### Biaxial strain in the (0001) plane as a route to a target density in Zn3CdTe4 (P3m1)

Which biaxial strain in the (0001) plane gives Zn3CdTe4 (P3m1) a density of 5.57 g/cm³, within 0.02 g/cm³, is determined here by calculations with PBEsol in VASP. Runs could be performed at -2.4, -1.2, 0, +1.2 and +2.4 % and at no other settings.

Starting at -2.4 %, the value obtained is 5.97 g/cm³. Here the value was too high, and stretching a crystal usually lowers its density. The next setting chosen on that basis was 0 %, giving 5.77 g/cm³. A straight line through the last two runs reaches the target at about +2.4 %. The nearest available setting is +2.4 %, which gives 5.58 g/cm³. That result is within the tolerance, and no further runs were needed.